### Candidates from crystals of space group P3m1 with a prescribed minimum direct gap

This section describes a search among 14 crystals of space group P3m1 for a minimum direct gap of 0.37 eV (tolerance 0.05 eV). Candidates were calculated sequentially with rSCAN in GPAW. Structural relaxation had been carried out with rev-vdW-DF2 before the present calculations.

The following table gives the known mean atomic mass for every candidate.

```
candidate   mean atomic mass (u)
W4Te5Se3                  134.19
ZnPbS2                     84.17
BePbS2                     70.08
Zn2GeTe3                   97.70
Zn2GeS3                    49.93
Sn4Se7S                    88.31
W3MoTe4Se4                122.81
Ge2BiSbTe5                123.78
ZrPbCO                     81.61
ScGe2SbSe5                 78.54
Mo2Te3S                   101.13
ScGe2SbTe5                105.55
ZrSeS                      67.42
Zn2GeSe3                   73.38
```

Previous results for crystals of space group P3m1 show a general tendency for the minimum direct gap to be smaller when the mean atomic mass is higher, and candidates were chosen with this in mind.

The first calculation, for Zn2GeSe3, yields a minimum direct gap of 1.47 eV. The value lies above the target. The next candidate, Ge2BiSbTe5, has a higher mean atomic mass of 123.78 u and yields 0.40 eV. This crystal meets the requirement, and no further candidates were examined.